Calculations with revPBE in FLEUR MaX-R8.1 are made, one candidate after another, to find which of 10 crystals that contain magnesium reaches a band gap of 1.73 eV within 0.30 eV. These calculations start from structures that had been relaxed with PBE.

The candidates, together with their known mean atomic mass, are as follows:

```
candidate          structure  mean atomic mass (u)
SrMgTaAlO6             F-43m                 41.59
CaMgF4                I4_1md                 23.40
MgCd2O3                P-3m1                 49.52
MgZn3O4                   Cm                 35.56
Mg2TaAlO6              Fm-3m                 35.25
MgNi2Sn              Heusler                 65.10
LaMgAlAu               F-43m                 96.79
BaMg2Bi2               P-3m1                120.78
MgCdSn2O6                 R3                 47.01
CsMgF3      cubic perovskite                 42.84
```

The selection is guided by a trend found earlier for crystals that contain magnesium: those with a higher mean atomic mass tend to have a smaller band gap. The first calculation concerns SrMgTaAlO6, and the result is 2.08 eV. A higher mean atomic mass is called for, as the last value was too high. For MgCdSn2O6, with a mean atomic mass of 47.01 u, the calculation gives 1.70 eV. The search thus ends with this crystal, whose value matches the target of 1.73 eV within the tolerance.